## Finding the biaxial strain in its plane that gives ZnCdCl4 (single layer) a desired mean nearest-neighbour distance

Calculations with PBE in VASP are used to determine the biaxial strain in its plane at which ZnCdCl4 (single layer) reaches a mean nearest-neighbour distance of 2.5466 Å, allowing a deviation of 0.0010 Å. Calculations are available only at 0, +1.2, +2.4 and +3.6 %, so the answer can be given only in terms of these settings.

A first calculation at 0 % gives a value of 2.5288 Å. It is established that stretching a crystal usually moves its atoms apart. As the value found up to this point is too low, the search continued at +1.2 %, where the calculation gave 2.5376 Å. The last two runs, joined by a straight line, suggest that the target lies at about +2.4 %. The next run therefore uses +2.4 %, the nearest setting available, and gives 2.5469 Å. The result is thus within the tolerance, which concludes the search after three runs.

Taken together, the runs of this section appear in the following table in chronological order.

```
strain (%)  mean nearest-neighbour distance (Å)
0                                        2.5288
1.2                                      2.5376
2.4                                      2.5469
```